The task is to find the strain along [001] under uniaxial stress at which CaS (rock salt) has a volume per atom of 22.232 Å³, to within 0.030 Å³. The volume per atom is calculated with PBEsol in Quantum ESPRESSO. The available settings are -2, -1, 0, +1 and +2 %, and no other values can be run.

The first run, at 0 %, gives 22.326 Å³. It is known that stretching a crystal usually gives it more volume. Since the value so far is too high, this points the search toward −1 %, and that setting gives 22.167 Å³. The settings −1 % and 0 % are neighbours, and the target of 22.232 Å³ lies between their results, but neither result is within the tolerance. The closer of the two is −1 %, with 22.167 Å³. A straight line between the two results reaches the target at about −0.6 %.